The mean nearest-neighbour distance of crystals of space group P-6m2 and a search for a target value

There are 12 crystals of space group P-6m2 to choose from, and the one wanted has a mean nearest-neighbour distance of 1.7514 Å, to within 0.0300 Å. Its mean nearest-neighbour distance is found by calculations with PBEsol in the unnamed code, done for one candidate after another. For every candidate, the mean atomic mass is already available, as shown below.

```
candidate	mean atomic mass (u)
TiAlW	86
InCu4	74
Ti2Ta3N5	71
In2Ni3Sn	87
CrMoP2	52
Ag2AuSn	133
InCuAu2	143
InCuAg2	99
In2CdGeO6	51
HfAlC2	57
GaRu6Sn	99
GeSnO4	43
```

Previous results for crystals of space group P-6m2 indicate that the mean nearest-neighbour distance is mostly larger where the mean atomic mass is higher. This relation guided the search. For the first candidate, InCuAg2, the calculated mean nearest-neighbour distance is 2.7371 Å. The result lies above the target, so GeSnO4 is tried next, as its mean atomic mass is lower (43 u). It gives 1.7713 Å. With this value inside the tolerance, this crystal is the one that was looked for.